**Finding the biaxial strain in the (010) plane that gives TiAlCoMo (Pmmm) a chosen volume per atom**

For TiAlCoMo (Pmmm), the aim is a volume per atom of 13.89 Å³, within 0.04 Å³. The biaxial strain in the (010) plane is varied, and each setting is calculated with WC in GPAW. Calculations are available only at -3, -1.5, 0, +1.5 and +3 %.

At 0 %, the first calculation gives 13.68 Å³. So far the value is too low. The relevant fact is that stretching a crystal usually gives it more volume. Accordingly, +3 % is tried next. Its result is 14.11 Å³. A linear estimate from the last two results points to about +1.5 %. The closest setting that can be used is +1.5 %. It yields 13.90 Å³. This lies within the tolerance of the target, and the search ends.